## Biaxial strain in the (001) plane as a route to a target volume per atom in Ge4SnTe5 (Cm)

The question here is the biaxial strain in the (001) plane at which Ge4SnTe5 (Cm) attains a volume per atom of 29.9 Å³, within 0.1 Å³, and it is answered by calculations with PBE in CP2K 2026.2. Runs could be performed at -1.2, 0, +1.2 and +2.4 % and at no other settings.

The first run, at 0 %, gives 30.1 Å³. The value so far was too high. Since stretching a crystal usually gives it more volume, the next run moved to −1.2 %, which gave 29.8 Å³. Since this is within the tolerance of the target value, the search was complete after two runs. Interpolating between the runs places the exact value of 29.9 Å³ at about −0.80 %.